Which of 14 crystals of space group Cm has a minimum direct gap of 1.196 eV, to within 0.100 eV? Calculations with PBE in CP2K 2026.2, one candidate at a time, answer this. We already have the mean nearest-neighbour distances of all the candidates from earlier work:

\begin{tabular}{lr}
\hline
candidate & mean nearest-neighbour distance (Å) \\
\hline
Zn3CdO4 & 2.03 \\
Al2Ga2Sb3As & 2.60 \\
CdSn5O6 & 2.24 \\
LiSbSe2 & 2.67 \\
Al2InAsP2 & 2.43 \\
LuAlGa2O6 & 1.89 \\
La2LuYO6 & 2.30 \\
Y5GaN6 & 2.20 \\
SrSiGe2S5 & 2.39 \\
Ge2Sb2S5 & 2.50 \\
Si2Ge3C5 & 1.83 \\
ScInO3 & 2.08 \\
VGaSb4Se10 & 2.51 \\
Sc3GaIn2N6 & 2.08 \\
\hline
\end{tabular}

In earlier work on crystals of space group Cm, the minimum direct gap has generally been smaller where the mean nearest-neighbour distance is larger, so we pick candidates with that in mind. A first calculation, for Zn3CdO4, yields a minimum direct gap of 0.321 eV. The value falls short of the target, which points to a smaller mean nearest-neighbour distance. The next candidate is Si2Ge3C5, with 1.83 Å, giving 1.192 eV. This is the crystal in question, found after two runs.